From a pool of 8 crystals of space group F-43m, one candidate at a time is calculated with PW91 in SIESTA, with the goal of finding a density of states near the Fermi level of 0.48 states/eV per atom to within 0.01 states/eV per atom.

The candidates are listed below together with their volume per atom, as obtained in earlier calculations.

```
candidate,volume per atom (Å³)
AlNiCuAu,13.854
InNiCuPd,14.821
LiMgAuSn,18.928
NiCuPdSn,14.890
Li2InPd,16.656
ScZnAlPd,16.261
AlNiCuPt,13.239
Nb2AlCo,15.601
```

For crystals of space group F-43m, earlier data suggest that the density of states near the Fermi level is mostly lower where the volume per atom is larger, which is used to direct the search.

Nb2AlCo is calculated first and gives 1.20 states/eV per atom. As this exceeds the target, a crystal with a larger volume per atom is chosen next: LiMgAuSn, with 18.928 Å³, which gives 0.19 states/eV per atom. As this falls short of the target, a crystal with a smaller volume per atom is chosen next: ScZnAlPd, with 16.261 Å³, which gives 0.43 states/eV per atom. On the basis of the results obtained and the rule guiding the search, the sought crystal is expected to have a volume per atom between 15.601 Å³ and 16.261 Å³. None of the remaining untested candidates falls within this interval, and the search therefore ends without a match after three runs. The closest result was obtained for ScZnAlPd, at 0.43 states/eV per atom.